# Which of the crystals that contain aluminium has the wanted band gap

We seek, among 13 crystals that contain aluminium, one with a band gap of 0.831 eV (tolerance 0.200 eV). Candidates are calculated one by one with PBEsol+D3(BJ) in GPAW. For reference, earlier calculations provide the mean nearest-neighbour distance of every candidate:

| candidate | structure | mean nearest-neighbour distance (Å) |
|---|---|---|
| AlAs | zinc blende | 2.4398 |
| Al2Pb | CdI2 type | 2.8902 |
| NaAlSi | half-Heusler | 2.6701 |
| KAlSi | half-Heusler | 2.8390 |
| InAlSb2 | P-4m2 | 2.6799 |
| LiAlC | half-Heusler | 2.1059 |
| AlGa2InP4 | P-4m2 | 2.3777 |
| LiAlO2 | Cmmm | 1.8120 |
| AlAgSe2 | I-42d | 2.4330 |
| LiAlSi | half-Heusler | 2.5300 |
| Al2Ga2AsP3 | Amm2 | 2.3648 |
| LiAlO2 | P6_3/mmc | 1.8067 |
| GaAlP2 | I-42d | 2.3516 |

Earlier results suggest that, for crystals that contain aluminium, a larger mean nearest-neighbour distance usually comes with a smaller band gap, so we choose accordingly. The first candidate is KAlSi. Its band gap comes out at 0.615 eV. Too low. We therefore take InAlSb2, whose mean nearest-neighbour distance is smaller (2.6799 Å), and obtain 0.754 eV. We have found the crystal matching 0.831 eV, after two runs.